Finding the biaxial strain in the (001) plane that gives AlGaIn2N4 (Pc) the band gap I want

The question is at which biaxial strain in the (001) plane the band gap of AlGaIn2N4 (Pc) reaches 0.86 eV, within 0.01 eV, and PBEsol calculations in Quantum ESPRESSO are used to find it. The choice is restricted to -1.6, -0.8, 0, +0.8 and +1.6 %, since those are the only settings at which runs can be made.

At +0.8 %, the first result is 0.79 eV. That is too low, and since a single run does not show which way to go, a second run was made at +1.6 %, giving 0.70 eV. A straight line through the last two runs reaches the target at about +0.18 %. The nearest available setting is 0 %, which gives 0.86 eV. That meets the target within the tolerance, so we can stop here.